Suppose we need the band gap of MoO3 (P2_1/m) to be 3.883 eV, within 0.005 eV. Calculations with HISS+SOC in the unnamed code tell us which strain along [001] under uniaxial stress achieves this. Before these calculations, all structures were relaxed with r2SCAN+rVV10. Calculations are available only at the following settings: -1.5, -0.75, 0, +0.75 and +1.5 %.

We begin at 0 % and obtain 3.912 eV.
Since the result is too high and one point says nothing about the trend, we add a run at -0.75 %. It gives 3.938 eV.
The last two runs, joined by a straight line, suggest about +0.84 %. We therefore try +0.75 %, the nearest available setting, which gives 3.886 eV.
With that, the target is met within the tolerance, and the search ends.